### The band gap across crystals of space group Pnma and a match to the target

To find which of 10 crystals of space group Pnma has a band gap within 0.2 eV of 6.0 eV, I calculated the candidates in turn with HSE06@PBE, using GPAW. I should mention that the geometries were relaxed beforehand with PBEsol. For guidance I used the known mean atomic mass of each candidate, given in this table.

| candidate | mean atomic mass (u) |
|---|---|
| BiSbSe3 | 114 |
| SrHfO3 | 63 |
| Al2SiO5 | 20 |
| SrH2 | 30 |
| MgSnO3 | 38 |
| ZnSO4 | 27 |
| NaSbO3 | 39 |
| BiSbS3 | 85 |
| Mg2SiO4 | 20 |
| BiSbTe3 | 143 |

The choice was guided by earlier results on crystals of space group Pnma: those with a higher mean atomic mass mostly have a smaller band gap.

1. I began with NaSbO3 and found a band gap of 2.8 eV.
2. As the last result was too low, the search moved to a lower mean atomic mass and took Mg2SiO4 (20 u), giving 6.6 eV.
3. That was too high. I tried SrH2 next, with a mean atomic mass of 30 u, which is higher, and found 4.1 eV.
4. That was too low. I tried ZnSO4 next, with a mean atomic mass of 27 u, which is lower, and found 6.1 eV.

So this is the crystal I was looking for, and I stopped after four runs.